### Finding the pressure that gives Al3Cu2Rh (Fmm2) the desired volume per atom

This section follows a search for the pressure that brings the volume per atom of Al3Cu2Rh (Fmm2) to 13.860 Å³, with a tolerance of 0.050 Å³, based on PET-OMat-S runs in UPET. Runs are available at 0, 2.5, 5 and 10 GPa and at no other settings, which means the setting in question can only be one of these.

The first run, at 5 GPa, gives 13.594 Å³.

It is known that pressure lowers the volume per atom. With the current value too low, this pointed the search toward 0 GPa, and the run there gave 14.143 Å³.

Drawing a straight line through the two most recent points puts the target at roughly 2.6 GPa, and the run at 2.5 GPa, the nearest available setting, yields 13.854 Å³.

That is close enough to 13.860 Å³ to fall within the tolerance, and no further runs were needed.